We searched for the strain along [001] under uniaxial stress that gave MgCd2CoO4 (Cm) a volume per atom of 14.449 Å³, within 0.007 Å³. The calculations used MACE-MPA-0 in MACE 0.3.16. The available settings were -4.5, -3, -1.5 and 0 %. No others could be used.

We started at 0 %. The result was 14.549 Å³.

So far the result was too high. It is known that stretching a crystal usually gives it more volume. That pointed to −1.5 % as the next setting. The run gave 14.499 Å³.

A linear estimate put the target at about −3.0 %. The next run used −3 %, the nearest setting. Result: 14.450 Å³.

That met the tolerance. The search was over after three runs.